To find which of 10 crystals of two elements reaches a minimum direct gap of 6.89 eV, to within 0.20 eV, the candidates go through mTASK calculations in VASP 6.6.1 one at a time. These calculations start from structures that had already been relaxed with r2SCAN+rVV10.

The mean atomic masses of all candidates are known from the start:

```
candidate,structure,mean atomic mass (u)
WSe2,P6_3/mmc,113.9
PbO,P4/nmm,111.6
MoTe2,P6_3mc,117.0
BN,P6_3/mmc,12.4
AlS,R-3m,29.5
MoTe2,R3m,117.0
CO2,rutile,14.7
BS,R-3m,21.4
BN,R3m,12.4
MoTe2,P-6m2,117.0
```

The search is guided by earlier results for crystals of two elements, in which a higher mean atomic mass usually came with a smaller minimum direct gap.

The search starts with WSe2, whose minimum direct gap turns out to be 1.70 eV.

That is too low, so the next candidate should have a lower mean atomic mass: BS, at 21.4 u. It gives 4.11 eV.

Since the result is too low, the search turns to BN (P6_3/mmc), whose mean atomic mass is lower at 12.4 u. Its result is 6.74 eV.

That matches the target of 6.89 eV within the tolerance, so the search ends with this crystal.